At which biaxial strain in the (10-10) plane does the volume per atom of RbLaS2 (R-3m) come to 29.307 Å³, within 0.090 Å³? I tried to answer this with PBEsol calculations in the unnamed code. I could only run the calculations at -2.4, -1.2, 0, +1.2 and +2.4 %, so the answer has to come from those settings.

At 0 %, the result is 29.735 Å³. So far the value was too high. It is well established that stretching a crystal usually gives it more volume, so the next setting to try was -2.4 %, and it gave 28.796 Å³. Drawing a straight line through the last two results, I expect the target near -1.1 %. I ran the closest available setting, -1.2 %, and got 29.263 Å³. This is within the tolerance, so the search is over.